The question was which of 12 sheets that contain selenium has an interlayer binding energy of 0.246 J/m², within 0.010 J/m². The interlayer binding energy was calculated with PBE+D3(BJ) in VASP, for one candidate at a time. For each candidate the layer spacing was known beforehand from earlier calculations, as shown in the following table.

| candidate | form | layer spacing (Å) |
|---|---|---|
| Pt2TeSe | parallel, Se over Te | 6.8297 |
| NbTeSe | parallel, Se over a hollow | 6.5234 |
| NbSe2 | turned 180°, Se over a hollow | 6.1291 |
| Bi2Se3 | turned 180°, Se over Bi | 9.6658 |
| SnSe2 | parallel, Se over Se | 6.8972 |
| ScSbTeSe2 | turned 180°, Te over Se | 10.3897 |
| ScSbTe2Se | turned 180°, Se over a deeper Te | 9.9621 |
| HfSe2 | parallel, Se over a deeper Se | 6.1008 |
| In2SeS | turned 180°, Se over In | 8.2546 |
| InSe | parallel, Se over a hollow | 8.3276 |
| SbAsTeSe2 | parallel, Se over Se | 10.4327 |
| PtSeS | parallel, Se over Pt | 5.4688 |

Earlier results for sheets that contain selenium show that those with a larger layer spacing mostly have a lower interlayer binding energy, and this was used to guide the choice of candidates.

The first candidate taken was Pt2TeSe, and its interlayer binding energy came out as 0.618 J/m².

To bring the result down, SbAsTeSe2 was taken next, as its layer spacing of 10.4327 Å is larger. It gave 0.241 J/m².

With this value the target of 0.246 J/m² is reached within the tolerance, and this crystal was taken as the answer after two runs.